Finding a crystal with a set maximum zone-centre phonon frequency without LO shift among crystals of space group Cm

Task: among 10 crystals of space group Cm, find one with a maximum zone-centre phonon frequency without LO shift of 405 cm⁻¹ ± 20 cm⁻¹. Each candidate is calculated separately with PET-OMat-S in UPET 0.3.1. The candidates and their volumes per atom, as obtained in earlier calculations:

```
candidate,volume per atom (Å³)
TiAlIn4As5P,27.241
Ta5VC2N4,11.450
Co2NiRuSi8,13.601
Li2Pd7Pt7,15.004
Sn2Bi2Se5,30.530
Ga3Sn,23.094
Al2In4Sb3N3,23.170
Ni5Pt3Si8,13.393
Al2Ga2PN3,13.336
Co3NiRuSi10,13.378
```

The volume per atom serves as a guide here, since earlier results for crystals of space group Cm show that a larger volume per atom mostly comes with a lower maximum zone-centre phonon frequency without LO shift.

First run: Ga3Sn, giving 212 cm⁻¹.

Since that is too low, Li2Pd7Pt7, with a smaller volume per atom of 15.004 Å³, is next. Result: 339 cm⁻¹.

Too low, so next comes a crystal with a smaller volume per atom: Co3NiRuSi10, at 13.378 Å³. It gives 403 cm⁻¹.

This is the crystal that was looked for. Total: three runs.